Finding a wanted transverse speed of sound within crystals that contain aluminium

The aim was to find which of 12 crystals that contain aluminium had a transverse speed of sound of 3.892 km/s, within 0.100 km/s. The transverse speed of sound was calculated for one candidate at a time with PET-OMat-S in UPET. Earlier calculations had already given the volume per atom for every candidate. These values are shown in the table.

\begin{tabular}{lrr}
\hline
candidate & structure & volume per atom (Å³) \\
\hline
Al3Rh2Ru & P4/mmm & 13.505 \\
AlN & rock salt & 8.417 \\
MnAl2 & P4/mmm & 16.007 \\
Al7Co & P2/m & 15.148 \\
V2AlN & P6\_3/mmc & 11.805 \\
NbAl3Mo4 & P4/mmm & 15.911 \\
Al10CuMo & R-3 & 15.691 \\
Al3NiRu & I4mm & 13.323 \\
Ti2Al2Cu & R3m & 15.915 \\
Al2TeSe4 & I4/m & 28.564 \\
Al2AsP & R-3m & 17.454 \\
ScAlAs2 & P3m1 & 26.189 \\
\hline
\end{tabular}

The choice of candidates followed a trend seen in earlier results for crystals that contain aluminium: where the volume per atom was larger, the transverse speed of sound was mostly lower.

First, Al3Rh2Ru was calculated. Its transverse speed of sound came out as 3.730 km/s.

The result lay below the target. The next candidate, Al3NiRu, had a smaller volume per atom (13.323 Å³) and gave 3.869 km/s.

This was the crystal sought, and the search for 3.892 km/s ended after two runs.